The target is a density of 12.701 g/cm³ for Rh (fcc), within 0.030 g/cm³. The setting to vary is pressure. Each run uses PET-OMat-S in UPET 0.3.1. The settings at which a calculation may be performed are restricted to 0, 4, 8 and 12 GPa.

The search begins at 0 GPa. There the value is 12.170 g/cm³. So far the result was too low. It is known that pressure raises the density. That pointed to 8 GPa as the next setting. The run gave 12.548 g/cm³. A linear estimate puts the target near 11.2 GPa. The nearest setting available is 12 GPa. There the result is 12.717 g/cm³. The value is close enough to the target. No further runs are needed.